We searched 8 sheets that contain oxygen for a crystal whose work function equals 7.7 eV to within 0.1 eV, calculating one candidate at a time with PBE+D3(BJ) in GPAW.

The table below gives the mean nearest-neighbour distance for each candidate, as obtained in previous calculations.

| candidate | form | mean nearest-neighbour distance (Å) |
|---|---|---|
| NbWO4 | single layer | 2.036 |
| CoO2 | 2 layers | 1.877 |
| TaNbO4 | 2 layers | 2.024 |
| FeCoO4 | single layer | 1.883 |
| MnCo2O6 | 2 layers | 1.883 |
| VOF | 2 layers | 1.968 |
| CuSnO2 | 3 layers | 2.030 |
| TiBrO | single layer | 2.181 |

Earlier results for sheets that contain oxygen had shown a tendency for those with a larger mean nearest-neighbour distance to have a smaller work function, and the search made use of this.

A first calculation for NbWO4 yielded a work function of 7.2 eV.

The result was too low, so a crystal with a smaller mean nearest-neighbour distance was chosen next: VOF, with a mean nearest-neighbour distance of 1.968 Å. It gave 5.5 eV.

For VOF, the value moved away from the target in spite of the rule of thumb. Other factors besides the mean nearest-neighbour distance evidently played a role, and further candidates were calculated. The next candidate, CoO2, was chosen for its smaller mean nearest-neighbour distance of 1.877 Å, because the previous value was too low. It gave 7.6 eV.

This crystal was therefore the one sought, and the search ended.